This section determines the biaxial strain in the (110) plane required for TiH2 (I4/mmm) to reach a Fermi velocity of 1.937 ×10⁵ m/s within 0.009 ×10⁵ m/s. All runs were performed in SIESTA 5.4.2 at the revPBE level. Runs can be carried out at -1, -0.5, +0.5 and +1 % and at no other settings.

The search was started at +1 %, where a value of 1.893 ×10⁵ m/s was obtained.

The first run was made at the extreme end of the available settings, and its result was too low. Only settings on one side therefore remain, and -0.5 % was taken next. It gave 2.011 ×10⁵ m/s.

A linear estimate from the last two results places the target near +0.44 %. The closest available setting is +0.5 %, which gave 1.943 ×10⁵ m/s.

This is within the tolerance of the target, and the search was ended after three runs.